The question is which of 14 crystals of space group Pmm2 has a minimum optical phonon frequency of 35.98 cm⁻¹, within 5.00 cm⁻¹. The minimum optical phonon frequency is calculated with PBEsol in VASP, one candidate at a time. The candidates and their bulk modulus, as known from earlier calculations, are set out below.

```
candidate  bulk modulus (GPa)
AlGaSbN                  79.0
ScTaAlGa                118.7
CoNi2Cu                 211.2
ScZrTaV                 117.3
Ga4As3P                  73.4
GaInAsP                  67.5
VMoN2                   368.2
Ta2WMoN4                376.0
Al2SbAs                  61.4
MgZn5Te6                 47.4
Mg3HgTe3S                40.6
Ni2SiGe                 170.3
AlNi2Cu                 176.3
SrTi2PbO6               127.6
```

The choice was guided by earlier results for crystals of space group Pmm2, in which a higher bulk modulus usually accompanied a higher minimum optical phonon frequency.

A calculation for ScZrTaV, the first candidate, yields 100.82 cm⁻¹. As the value is above the target, Mg3HgTe3S is chosen next for its lower bulk modulus of 40.6 GPa, and it gives 24.86 cm⁻¹. Drawing a straight line through the last two points suggests a bulk modulus of roughly 51.8 GPa, and MgZn5Te6, at 47.4 GPa, is the closest candidate left. Its value is 33.81 cm⁻¹. This crystal is therefore the one that was sought, and the search ended there.